# Identification of a crystal with a specified formation energy among crystals of three elements

Among 10 crystals of three elements, a crystal with a formation energy of -0.237 eV/atom ± 0.020 eV/atom is sought. Candidates are calculated one after another using the unnamed plane-wave code at the HSE06 level. Earlier calculations provide the mean nearest-neighbour distance for every candidate, as shown below.

| candidate | structure | mean nearest-neighbour distance (Å) |
|---|---|---|
| Lu2AlSi2 | Immm | 2.634 |
| Ir3WO8 | Immm | 1.939 |
| AlInSe2 | Pmmm | 2.629 |
| TiAlAg2 | P4/mmm | 2.796 |
| ZrPtGe2 | P4/nmm | 2.695 |
| HfZn3Ga3 | R-3m | 2.773 |
| NiIrSi2 | Pmc2_1 | 2.320 |
| HfCdN2 | I4_1/amd | 2.215 |
| MnAlCu2 | Heusler | 2.604 |
| TaVSi | P4/nmm | 2.478 |

Among crystals of three elements, a larger mean nearest-neighbour distance has mostly been found together with a higher formation energy in earlier results, and the search is guided accordingly.

Starting with MnAlCu2, a value of -0.213 eV/atom was obtained.

As the last result is too high, TaVSi, with a smaller mean nearest-neighbour distance (2.478 Å), was calculated next and gave -0.237 eV/atom.

The result lies within the tolerance, and the crystal is taken as the one that was looked for.